The aim is to determine the biaxial strain in the (001) plane at which the density of SnSiO4 (Cmmm) reaches 5.79 g/cm³ to within 0.01 g/cm³. The question is addressed through calculations with PET-OMat-S in UPET 0.3.1. Runs were possible at -3, -2, -1 and 0 % only, and the discussion below is confined to these settings.

The search begins at 0 %, where the result is 5.71 g/cm³. At -1 %, the calculation gives 5.79 g/cm³. This setting was selected because the preceding value was too low and because stretching a crystal usually lowers its density. This is sufficiently close to the target value of 5.79 g/cm³, and the search ends here.